The aim is to find, among 11 crystals of space group Immm that contain oxygen, one whose band gap comes to 2.79 eV, within 0.10 eV. I ran r2SCAN in GPAW for one candidate at a time. The table below lists the formation energy of each candidate, taken from earlier calculations.

```
candidate  formation energy (eV/atom)
Y2TaNbO8                      −3.3658
Sr2NiTeO6                     −1.9612
HfNb3O8                       −2.9692
IrW3O8                        −1.7489
ZrGe2O6                       −1.8750
RuGe3O8                       −1.6443
Lu2TaNbO8                     −3.3608
ZrHf3O8                       −3.7443
Zr3SiO8                       −3.3651
Sr2CuO3                       −2.2832
Ir3WO8                        −1.2566
```

Among crystals of space group Immm that contain oxygen, the earlier calculations mostly pair a higher formation energy with a smaller band gap. I applied this rule only to crystals of space group Immm that contain oxygen when choosing the next candidate.

I started with Sr2NiTeO6, whose band gap came out as 1.64 eV. Too low. I picked Sr2CuO3 next, with a lower formation energy of −2.2832 eV/atom, and obtained 0.00 eV. The result for Sr2CuO3 moved away from the target, against the rule of thumb, so the formation energy is not all that counts here. I carried on with the search regardless. Since the result was too low, the next candidate needed a lower formation energy. I chose ZrHf3O8, with −3.7443 eV/atom, and got 4.33 eV. The last two results place the target at a formation energy of about −3.2246 eV/atom on a straight line. Nearest among the remaining crystals is Lu2TaNbO8 (−3.3608 eV/atom), which gave 2.81 eV. This crystal is the one I was looking for, so the search ends here.